This search looks for the strain along [0001] under uniaxial stress that brings the mean nearest-neighbour distance of Be3Cd3SeS5 (P3m1) to 2.2565 Å, within 0.0010 Å, using r2SCAN in VASP 6.6.1. The settings open to us are limited to -1, 0, +1 and +2 %.

Run one is at 0 % and gives 2.2429 Å.

Current result too low, and stretching a crystal usually moves its atoms apart, so the search moves to +1 %. Result: 2.2498 Å.

A straight line through the last two runs reaches the target at about +2.0 %. The nearest available setting is +2 %, which gives 2.2572 Å.

Close enough to 2.2565 Å, and the search stops here.